**Mean nearest-neighbour distance of Mg3PbS4 (R3m) as a function of pressure**

At which pressure does the mean nearest-neighbour distance of Mg3PbS4 (R3m) reach 2.4968 Å, within 0.0030 Å? Calculations with PBE in VASP answer this. The available settings are 0, 1, 2, 3 and 4 GPa, and no others.

We begin at 0 GPa and get 2.5143 Å. The result is too high. Recall that pressure usually brings the atoms closer together. We therefore try 2 GPa and get 2.4830 Å. Draw a straight line through the last two results. It meets the target near 1.1 GPa. So the next run is at 1 GPa, which gives 2.4980 Å. The result is close enough to 2.4968 Å. The search ends after three runs.